We wanted to find the biaxial strain in the (001) plane at which NiCu2Ag3Sn2 (Pmm2) had a mean nearest-neighbour distance of 2.6526 Å, give or take 0.0010 Å. For that we ran LDA in CP2K. Only the settings -2.25, -1.5, -0.75 and 0 % are admissible for the calculations.

We started at -0.75 % and got 2.6723 Å.

Since stretching a crystal usually moves its atoms apart, and our value was too high, we went to -1.5 % next. It came out at 2.6646 Å.

From the last two runs, a linear estimate gave about -2.67 %. We could not run exactly there, so we took -2.25 % and got 2.6532 Å.

That was within the tolerance, so we stopped there.